## CaTiO3 (I4/mcm): strain along [100] under uniaxial stress required for a target minimum direct gap

At what strain along [100] under uniaxial stress does the minimum direct gap of CaTiO3 (I4/mcm) come to 4.933 eV, within 0.005 eV? This is settled by calculations with evGW@r2SCAN in VASP. The crystal structures had been relaxed beforehand with HSE06. Calculations are available only at 0, +0.8, +1.6 and +2.4 %.

A first calculation at 0 % gives 4.995 eV.

The value from the first run, made at an extreme setting, exceeds the target. With the search thus confined to one side, +1.6 % follows and gives 4.935 eV.

The result meets the target of 4.933 eV within the tolerance, so the search stops here.